Tuning the Fermi velocity of NbNiSi (half-Heusler) through the pressure

The task is to find the pressure at which NbNiSi (half-Heusler) has a Fermi velocity of 3.330 ×10⁵ m/s. A deviation of 0.005 ×10⁵ m/s is allowed. Each run uses revTPSS in VASP 6.6.1. The calculations can be done only at 0, 1.5, 3, 4.5 and 6 GPa.

We start at 1.5 GPa. The result is 3.306 ×10⁵ m/s. This value is too low. One run does not show which way to go. So we make a second run at 4.5 GPa. It gives 3.355 ×10⁵ m/s. A linear estimate from the last two runs points to about 3.0 GPa. We take the nearest setting, 3 GPa. The result is 3.331 ×10⁵ m/s. This result matches 3.330 ×10⁵ m/s within the tolerance. So the search is complete.